The aim of this numerical experiment is to find, among 9 films with (100) faces that contain sulfur, one whose density of states near the Fermi level is 0.62 states/eV per atom within 0.02 states/eV per atom. The density of states near the Fermi level is calculated with r2SCAN in the unnamed plane-wave code, one candidate at a time.

Earlier calculations provide the mean nearest-neighbour distance for every candidate, and these values are collected in the table below.

```
candidate,crystal structure,film,mean nearest-neighbour distance (Å)
InBiS2(100),–,"12 Å, S at the surface",2.5960
TaNb3S8(100),Cmmm,8.5 Å,2.3622
In2Bi2TeS3(100),–,"12 Å, Te at the surface",2.6625
CoSbS(100),Pmn2_1,5.4 Å,2.2313
Sr2FeCuSO3(100),P4/nmm,3.8 Å,2.1217
Cd2SeS(100),P4/nmm,6.0 Å,2.6627
In2Bi2SeS3(100),–,"12 Å, Se at the surface",2.6282
CoMo2S4(100),C2/m,11.3 Å,2.2731
Cu2PS4(100),I-42m,13.3 Å,2.1046
```

For films with (100) faces that contain sulfur, earlier results indicate that a larger mean nearest-neighbour distance mostly comes with a lower density of states near the Fermi level, so the next candidate is picked accordingly. For CoMo2S4(100), with which the search opens, the result is 0.52 states/eV per atom. To raise the value toward the target, a crystal with a smaller mean nearest-neighbour distance is chosen next: CoSbS(100), at 2.2313 Å, which gives 0.63 states/eV per atom. This lies within the tolerance around the target of 0.62 states/eV per atom, so this crystal is the one sought, found after two runs.